Using PBEsol in VASP 6.6.1, I vary the biaxial strain in the (001) plane until the volume per atom of CsRbO (half-Heusler) is 27.050 Å³ to within 0.040 Å³. For this, I am restricted to runs at -1.5, -1, -0.5 and 0 %.

The first run, at 0 %, gives 27.307 Å³. So far the result is too high. I know that stretching a crystal usually gives it more volume, so the next setting to try was −0.5 %. It gave 27.064 Å³. Done. −0.5 % gives 27.064 Å³, close enough to 27.050 Å³.